# Tuning the maximum zone-centre phonon frequency without LO shift of SiGe3 (P6_3mc) by biaxial strain in the (0001) plane

We want to find the biaxial strain in the (0001) plane at which SiGe3 (P6_3mc) has a maximum zone-centre phonon frequency without LO shift of 436 cm⁻¹, within 1 cm⁻¹. The runs are done with Tersoff, using LAMMPS 22 Jul 2025. It is worth stating the constraint explicitly: the only settings available for runs are -2.4, -1.6, -0.8 and 0 %.

The first calculation is done at 0 %. It gives 427 cm⁻¹. The first run used a setting at one end of the available range, and its value came out too low. Only settings on one side remain, so the next run uses −1.6 %. It gives 444 cm⁻¹. The straight line through the two most recent results crosses the target close to −0.85 %. So we run at −0.8 %, the nearest setting, and get 436 cm⁻¹. With this the target of 436 cm⁻¹ is reached within the tolerance, and the search ends after three runs.